Task: find the pressure that gave NaSbF6 (Fm-3m) a volume per atom of 17.341 Å³, to within 0.100 Å³. The calculations were done with LDA in CP2K. Calculations were limited to the settings 0, 1.5, 3 and 6 GPa.

The first run, at 3 GPa, gave 16.026 Å³.

Given a value that was too low, and given that pressure lowers the volume per atom, the search moved to 0 GPa. The calculation returned 17.319 Å³. The value was within the tolerance of the target, which ended the search.